Calculations with HSEsol in VASP are run on 11 crystals that contain oxygen, one after the other, until one has a minimum direct gap of 6.8 eV within 0.1 eV. The crystal structures were relaxed beforehand with PBEsol. Known values of the mean atomic mass for all candidates:

\begin{tabular}{lr}
\hline
candidate & mean atomic mass (u) \\
\hline
Mg2SiO4 (spinel) & 20.10 \\
SrHfO3 (cubic perovskite) & 62.82 \\
PbZrO3 (cubic perovskite) & 69.28 \\
Sc2SiSnO7 (Cm) & 31.70 \\
LaScO3 (cubic perovskite) & 46.37 \\
TiO2 (P2\_1/c) & 26.62 \\
ScNbO4 (P2/c) & 33.64 \\
Sc2ZrPbO6 (R32) & 48.43 \\
TiSnPb2O6 (Amm2) & 67.70 \\
SnO2 (Fd-3m) & 50.24 \\
YScO3 (R3c) & 36.37 \\
\hline
\end{tabular}

Earlier results for crystals that contain oxygen show that those with a higher mean atomic mass mostly have a smaller minimum direct gap. This guides the choice.

1. The search begins with TiSnPb2O6. The calculated minimum direct gap is 3.4 eV.
2. The result falls short of the target. We move to TiO2, with a lower mean atomic mass of 26.62 u, and get 3.7 eV.
3. This is too low. A crystal with a lower mean atomic mass is next: Mg2SiO4, with 20.10 u. It gives 6.8 eV.

This crystal is the one that was looked for.